Target: a density of 16.039 g/cm³ for LaIr3 (R-3m), to within 0.030 g/cm³. Variable: biaxial strain in the (0001) plane. Calculations: PBEsol, the unnamed code. Calculations are available only at -1.6, -0.8, 0, +0.8 and +1.6 %.

The search begins at 0 % with a result of 16.385 g/cm³.

It is known that stretching a crystal usually lowers its density. As the value so far is too high, the search continued with +1.6 %. The result was 16.060 g/cm³.

This satisfies the tolerance for the target value 16.039 g/cm³, and the search ends after two runs.